### Pressure needed to reach a target volume per atom in HfB2 (P6/mmm)

Using PBE in VASP 6.6.1, we determine at which pressure the volume per atom of HfB2 (P6/mmm) comes to 9.655 Å³, within 0.020 Å³. The data set covers the settings 0, 2.5, 5, 7.5 and 10 GPa and no others.

The search starts at 0 GPa, and the value there is 9.943 Å³. The value so far is too high. Since pressure lowers the volume per atom, the next setting to try is 5 GPa, which gives 9.756 Å³. A straight line through the last two runs reaches the target at about 7.7 GPa. The nearest available setting is 7.5 GPa, which gives 9.668 Å³. This is close enough to 9.655 Å³ to stop, after three runs in total.